# GeC (P6_3mc): setting the minimum direct gap by strain along [0001] under uniaxial stress

Our goal here: a minimum direct gap of 2.8 eV for GeC (P6_3mc), within 0.1 eV, by choosing the right strain along [0001] under uniaxial stress. All runs are done with r2SCAN+D3(BJ)-ATM in the unnamed plane-wave code. The available settings are -4.5, -3, -1.5 and 0 %. Nothing in between can be computed.

Our starting point is 0 %, with a result of 3.6 eV.

The first run, at the outermost setting, gave a value that is too high. With that, the search can only move in one direction. Next comes -3 %, with a result of 3.1 eV.

Drawing a straight line through the last two results, the target lies near -4.8 %. The nearest available setting, -4.5 %, gives 2.8 eV.

That is close enough to 2.8 eV, and the search ends after three runs.